Which of 12 crystals that contain arsenic has a density of 3.4 g/cm³, within 0.1 g/cm³? The density is calculated for one candidate at a time with PET-OMAD-S in UPET. The mean atomic mass of each candidate is already known and is listed below.

```
candidate,mean atomic mass (u)
Al6As5P (P3m1),47
Al6As2PN3 (P31m),32
CaGa2As2 (R-3m),66
Sc2AsN (Cm),45
RbRuMoAs2 (I-4m2),86
Ba3Pd6Sb2AsP3 (Cm),97
Al2InSb2As (Imm2),81
AlGa2InSbAs3 (Cm),78
NbSiAs (P4/nmm),65
BaGa2As2 (P2_1/c),85
BaCu2AsP (P4mm),74
Sr6GaAs5 (P6_3/mcm),81
```

Among crystals that contain arsenic, a higher mean atomic mass has in earlier results mostly gone together with a higher density. The search makes use of this tendency.

The first result, for Al2InSb2As, is 4.7 g/cm³.

The result is too high, so a crystal with a lower mean atomic mass is taken next: NbSiAs, with a mean atomic mass of 65 u. It gives 6.8 g/cm³.

The result for NbSiAs moved away from the target, contrary to the rule of thumb, so mean atomic mass is not all that matters. The search continues. Being too high, the last result points to a lower mean atomic mass. Sc2AsN, with 45 u, is calculated next and gives 3.9 g/cm³.

The last value being too high, Al6As2PN3 follows, with a lower mean atomic mass of 32 u. It returns 3.4 g/cm³.

This crystal therefore meets the requirement, and the search concludes after four runs.